**Searching crystals that contain oxygen for a target minimum direct gap**

Here there are 11 crystals that contain oxygen, and the goal is the one whose minimum direct gap comes to 4.8 eV, within 0.1 eV. Each candidate is calculated separately with HSEsol, using the unnamed code. All crystal structures had been relaxed with PBE before these calculations were run.

To guide the choice, this is the mean atomic mass of every candidate, already known:

\begin{tabular}{lrr}
\hline
candidate & structure & mean atomic mass (u) \\
\hline
Li2SnO3 & C2/c & 30.10 \\
Sr2HfSnO6 & P4/mmm & 56.84 \\
LaHf2CuO6 & P4/mmm & 65.54 \\
InBiO2 & P4mm & 88.95 \\
La4CdS6O & P6\_3mc & 73.03 \\
HfSeO5 & Pnma & 48.21 \\
Sr2MgWO6 & Fm-3m & 47.94 \\
ZnCdPbO4 & Pmma & 64.14 \\
MgO & wurtzite & 20.15 \\
ZrSiO4 & P-42\_1m & 30.55 \\
Zr2TiO6 & P-3m1 & 36.26 \\
\hline
\end{tabular}

We lean on earlier results for crystals that contain oxygen here, which show that those with a higher mean atomic mass mostly have a smaller minimum direct gap.

The first calculation is for InBiO2, and the result is 0.7 eV. Since that is too low, Li2SnO3, with a lower mean atomic mass of 30.10 u, is next. Result: 4.1 eV. We're below the target, so we pick MgO, whose mean atomic mass of 20.15 u is lower. That gives 4.9 eV. This is the one we wanted, and the search ends after three runs.